At which biaxial strain in the (0001) plane does the minimum direct gap of ZnSnO3 (R3c) come to 1.068 eV, within 0.006 eV? To answer this, rev-vdW-DF2 calculations are run in CP2K at several settings. The set of settings for which runs can be carried out is fixed to -3.6, -2.4, -1.2 and 0 %.

The first run, at 0 %, gives 0.947 eV.

The first run used the setting at one end of the available range, and its result was too low. Only settings on one side of it remain, so the next run uses -1.2 %, which gives 1.018 eV.

A linear estimate from the last two results places the target near -2.0 %. The next run is therefore at -2.4 %, the closest setting available, and it gives 1.035 eV.

Since the result moved toward the target but fell short, the next setting is -3.6 %, further in the same direction. It gives 1.067 eV.

This value matches 1.068 eV within the tolerance, which ends the search.

The runs discussed so far appear below, listed in the order in which they were made.

\begin{tabular}{lr}
\hline
strain (\%) & minimum direct gap (eV) \\
\hline
0 & 0.947 \\
-1.2 & 1.018 \\
-2.4 & 1.035 \\
-3.6 & 1.067 \\
\hline
\end{tabular}